Finding the pressure that gives Zn4TeS3 (Cm) a target lattice parameter c

Goal: a lattice parameter c of 6.6072 Å (tolerance 0.0100 Å) for Zn4TeS3 (Cm), by adjusting the pressure. Method: PBE+D3(BJ) in CP2K 2026.2. I can only run calculations at the following settings: 0, 4, 6 and 8 GPa.

I began with a run at 0 GPa, which gave 6.7965 Å. So far the result is too high. It is known that pressure usually shortens the lattice parameters. On that basis I continued with 6 GPa, which gave 6.6017 Å. With 6.6017 Å at 6 GPa, the target of 6.6072 Å is met after two runs.